This search covers 14 crystals that contain aluminium. The target is a formation energy of -0.081 eV/atom, within 0.020 eV/atom. PET-OMat-S calculations in UPET are run for one candidate at a time.

The table below gives the mean nearest-neighbour distance of each candidate, taken from earlier calculations.

| candidate | mean nearest-neighbour distance (Å) |
|---|---|
| Al3In3Ni2 (P2/m) | 2.6492 |
| TiAlWMo (P4mm) | 2.7295 |
| AlGaInAs3 (P6_3mc) | 2.5179 |
| AlGaCo2Cu2Ru2 (P4mm) | 2.5091 |
| AlFeCu3Pd3 (P-4m2) | 2.6361 |
| AlGaIn2AsP3 (Cm) | 2.4520 |
| Nb3AlN4 (P-6m2) | 2.1944 |
| Al5Ni2CuRu2 (P2/m) | 2.5334 |
| MnAlPtSn (F-43m) | 2.8315 |
| Al6Ir (I4/mmm) | 2.7509 |
| AlGaAsP (Pmm2) | 2.4174 |
| Al3In3Co2Au2 (Pm) | 2.5586 |
| TiTaAl4 (F222) | 2.7327 |
| AlCuAgPt (Pmmm) | 2.6613 |

Among crystals that contain aluminium, a larger mean nearest-neighbour distance mostly goes with a higher formation energy. The search uses this rule to choose the next candidate.

Candidate one is Al3In3Co2Au2. Its calculated formation energy is -0.195 eV/atom. The result falls short of the target. So we choose AlFeCu3Pd3, whose mean nearest-neighbour distance is larger at 2.6361 Å. Its result is -0.248 eV/atom. AlFeCu3Pd3 does not follow the rule of thumb. Its result lies further from the target, so other factors besides mean nearest-neighbour distance matter. Since the value falls short of the target, the next candidate should have a larger mean nearest-neighbour distance. The choice falls on TiTaAl4 (2.7327 Å), which gives -0.156 eV/atom. The target is estimated at a mean nearest-neighbour distance of about 2.8114 Å by a straight line through the last two points, and MnAlPtSn, with 2.8315 Å, is the closest remaining choice. It gives -0.082 eV/atom. This matches the target of -0.081 eV/atom within the tolerance. It is the crystal that was sought.